This section searches 11 crystals of four elements for an effective electron mass of 0.23 mₑ, within 0.03 mₑ. Calculations are done individually with GPAW 26.7.0, using r2SCAN. Values of band gap for each candidate, from earlier calculations, are listed below.

| candidate | band gap (eV) |
|---|---|
| Cs2RbAsBr6 (Fm-3m) | 3.174 |
| LaAl2BiO6 (I-42m) | 3.011 |
| BaSr2Sn3O9 (P-3m1) | 1.960 |
| CaCdSn2O6 (R3) | 2.517 |
| ScAlIn2N4 (Cm) | 1.687 |
| ZrSi2GeO8 (P3m1) | 4.835 |
| BaMgI2F2 (Cm) | 3.023 |
| KNaIn2Te4 (I422) | 1.199 |
| BaCaHf2O6 (P4/mmm) | 4.218 |
| Cs2LiInCl6 (R-3m) | 3.968 |
| ZrSi2GeO8 (C2/m) | 3.697 |

The selection uses a trend from earlier results for crystals of four elements: where the band gap is larger, the effective electron mass is mostly larger.

Cs2RbAsBr6 is calculated first and gives 0.52 mₑ. The result exceeds the target. The next candidate has a smaller band gap: BaSr2Sn3O9 (1.960 eV), which gives 0.22 mₑ. This meets the target of 0.23 mₑ, so the search ends with this crystal after two runs.